Hf2NiCu (Amm2): finding the biaxial strain in the (001) plane that gives a target strain normal to the plane

The question addressed by these PBE calculations in CP2K 2026.2 is at which biaxial strain in the (001) plane the strain normal to the plane of Hf2NiCu (Amm2) equals 0.92 %, within a tolerance of 0.10 %. Runs can be performed at -1, -0.5, +0.5 and +1 %, and at no settings in between.

The search begins at +1 %, with a result of -1.01 %.

At this point the result is too low. It is known that a crystal that is stretched in a plane usually gets thinner across it. This points the search toward +0.5 %, where the value is -0.50 %.

From the last two runs, a linear estimate puts the target at about -0.89 %. The closest setting available is -1 %, and there the result is 0.96 %.

The value is close enough to the target, and the search ends after three runs.

Each run mentioned above appears in the table that follows, in the order in which it was performed.

```
strain (%)	normal strain (%)
1	-1.01
0.5	-0.50
-1	0.96
```